At what biaxial strain in the (001) plane does the in-plane stress of CuSe2 (Pnnm) come to 2.11 GPa, within 0.20 GPa? To find out, calculations were run with PBEsol in VASP 6.6.1. Calculations are available only at the settings -1.6, -0.8, +0.8 and +1.6 %.

The first run, at -0.8 %, gives -1.04 GPa. At this stage the value was too low. It is known that more stretching needs more tensile stress. The search therefore turned to +0.8 %, and the result was 1.00 GPa. The last two results, joined by a straight line, point to about +1.67 %. Since the nearest available setting is +1.6 %, the next run is made there. It gives 1.99 GPa. Since this value is within the tolerance of the target value, no further runs are needed.